# Selection among crystals that contain yttrium by elastic constant C33

The aim is to identify which of 10 crystals that contain yttrium has an elastic constant C33 of 90.9 GPa, within 10.0 GPa. The elastic constant C33 is calculated for one candidate at a time, using PBEsol in Quantum ESPRESSO. Values of the volume per atom from earlier calculations are available for each candidate and are shown in the table below.

<table>
<tr><th>candidate</th><th>volume per atom (Å³)</th></tr>
<tr><td>CaYAsS (P4/mmm)</td><td>23.122</td></tr>
<tr><td>Y2ScGaN4 (R3m)</td><td>12.256</td></tr>
<tr><td>KYO2 (R-3m)</td><td>15.684</td></tr>
<tr><td>YMg (CsCl type)</td><td>26.502</td></tr>
<tr><td>YSc2InN4 (R-3m)</td><td>12.259</td></tr>
<tr><td>Y2ScAlN4 (R-3m)</td><td>12.000</td></tr>
<tr><td>YScP2 (P4/mmm)</td><td>20.147</td></tr>
<tr><td>YAgS2 (R-3m)</td><td>20.321</td></tr>
<tr><td>LiYS2 (R-3m)</td><td>19.605</td></tr>
<tr><td>YCuO2 (R-3m)</td><td>15.036</td></tr>
</table>

For crystals that contain yttrium, previous results indicate that the elastic constant C33 is mostly lower where the volume per atom is larger. The next candidate is chosen on this basis.

1. The first candidate is YScP2, whose elastic constant C33 comes out as 228.3 GPa.
2. The target has been exceeded, which calls for a larger volume per atom. The next candidate is YMg, with 26.502 Å³, and the result is 96.8 GPa.

This crystal is therefore the one sought, and the search ends after two runs.